At which pressure does the volume per atom of HfTi3Si6Ge2 (P2) hit 14.64 Å³, within 0.06 Å³? We find out by running PBE calculations in CP2K 2026.2. The choice is restricted to the settings we can actually run, which are 0, 3, 6 and 12 GPa.

First up is 12 GPa, giving 14.14 Å³. So far the result is too low. We know that pressure lowers the volume per atom, so that points to 3 GPa as the next setting. It gives 14.96 Å³. From the last two runs, a linear estimate lands at about 6.5 GPa. The closest setting we can use is 6 GPa. Result: 14.66 Å³. The search ends here, since this is within the tolerance. Total: three runs.